We searched for the biaxial strain in the (0001) plane at which the volume per atom of PdTe2 (CdI2 type) equals 26.18 Å³ to within 0.05 Å³. All runs used PBE as implemented in CP2K. Only the settings -2, -1, 0, +1 and +2 % can be computed.

A first calculation at 0 % yielded 25.98 Å³. So far the result is too low. It is known that stretching a crystal usually gives it more volume. The search therefore moves to +2 %. There the value is 26.43 Å³. Drawing a straight line through the last two results gives about +0.9 % for the target. The closest setting available, +1 %, gave 26.21 Å³. This meets the tolerance. In total, the search required three runs.